Locating a target ionisation energy among films with (010) faces

An ionisation energy of 6.89 eV, to within 0.09 eV, is the aim of a search among 11 films with (010) faces. Candidates are calculated one at a time with PBEsol in SIESTA 5.4.2. The geometries were taken from an earlier relaxation with PBE. Values of the band gap, obtained in earlier calculations, are given for each candidate in the following table.

| candidate | crystal structure | film | band gap (eV) |
|---|---|---|---|
| ZrHfO4(010) | Pc | 10.1 Å | 3.3 |
| Al2GaIn2P5(010) | Cm | 6.0 Å | 0.6 |
| MgSiP2(010) | Pna2_1 | 12.1 Å | 1.6 |
| ScInN2(010) | C2/m | 6.5 Å | 0.4 |
| SiGeSn(010) | Cm | 8.4 Å, H-capped | 1.2 |
| Ag2GeS3(010) | Cmc2_1 | 10.6 Å | 1.0 |
| Sc2TiSiO7(010) | Cm | 4.4 Å | 3.1 |
| Si2GeSnC2(010) | Cm | 7.0 Å | 0.2 |
| SiGeO4(010) | P2_1/c | 6.6 Å | 2.7 |
| Si2N2O(010) | Cmc2_1 | 11.1 Å | 3.0 |
| Ga2S3(010) | Cc | 13.1 Å | 1.7 |

Earlier results for films with (010) faces show that a larger band gap mostly goes with a higher ionisation energy. This is used to guide the choice.

For SiGeSn(010), taken first, the ionisation energy is found to be 4.59 eV. Too low a value is obtained, so the search moves to a larger band gap. For ZrHfO4(010), with 3.3 eV, the result is 6.89 eV. The target is met by this crystal, so no further candidates are examined.